At which strain along [110] under uniaxial stress does the transverse strain of BaSrHf2O6 (P4/mmm) reach 0.4 %, within 0.1 %? I answer this with PBEsol calculations in VASP 6.6.1. The settings I can compute are limited to -2.4, -1.2, +1.2 and +2.4 %.

At +2.4 %, the result is -0.5 %. So far the result is too low. Because a crystal that is stretched in one direction usually shrinks across it, the next run used +1.2 %. It gives -0.3 %. A straight line through the last two runs reaches the target at about -3.0 %. The nearest available setting is -2.4 %, which gives 0.5 %. The value is close enough to 0.4 %, so I end the search after three runs.